### Screening crystals of two elements by mean nearest-neighbour distance

This search goes through 10 crystals of two elements for a mean nearest-neighbour distance of 2.6816 Å, within 0.0400 Å. MS2 calculations in GPAW treat one candidate at a time. Known mean atomic mass of the candidates:

```
candidate    structure  mean atomic mass (u)
SiSn            P6_3mc                    73
RbH           P6_3/mmc                    43
HgSe          wurtzite                   140
PdTe         rock salt                   117
LaB6             Pm-3m                    29
GePb       zinc blende                   140
LiAu         CsCl type                   102
MgH2            rutile                     9
LaAg         CsCl type                   123
AgPt           WC type                   151
```

In earlier results for crystals of two elements, mean atomic mass and mean nearest-neighbour distance mostly rise together. A candidate with a higher mean atomic mass is therefore expected to have a larger mean nearest-neighbour distance.

The first candidate is PdTe, with a mean nearest-neighbour distance of 2.7487 Å. Above the target. LiAu has a lower mean atomic mass, 102 u, and gives 2.6576 Å. That matches 2.6816 Å within the tolerance. The search stops after two runs.